# A search among crystals that contain niobium for a given bulk modulus

The task is to identify which of 14 crystals that contain niobium has a bulk modulus within 5 GPa of 267 GPa, calculating the bulk modulus with PET-OMat-S in UPET for one candidate at a time. Values of volume per atom from earlier calculations are available for all candidates and are shown in the following table.

| candidate | structure | volume per atom (Å³) |
|---|---|---|
| NbZn2Ni9 | P4/mmm | 11.70 |
| Nb6AlIn | Pm-3 | 18.34 |
| TaNbC2 | C2 | 12.33 |
| Ti3Nb3SnSb | R3 | 18.39 |
| Ta4Nb4PC7 | Imm2 | 12.30 |
| TiNb2Si6 | C222 | 14.60 |
| NbWMo2 | Imm2 | 16.44 |
| Ti2TaNbAl4Ru8 | I4/mmm | 14.47 |
| NbCo2Ru | Pmm2 | 13.07 |
| NbCr4MoC6 | P-6m2 | 9.19 |
| TaNb5As6 | Amm2 | 17.80 |
| NbMo3 | Fm-3m | 16.33 |
| HfNb2CN2 | Immm | 11.47 |
| TiNbAl10 | P312 | 16.27 |

Among crystals that contain niobium, a larger volume per atom has mostly gone with a lower bulk modulus in earlier results, and the search uses this as a guide. The first candidate is NbCo2Ru, with a bulk modulus of 220 GPa. Since the value is below the target, the next candidate has a smaller volume per atom: HfNb2CN2 at 11.47 Å³, giving 264 GPa. This crystal meets the target of 267 GPa, and the search stops here.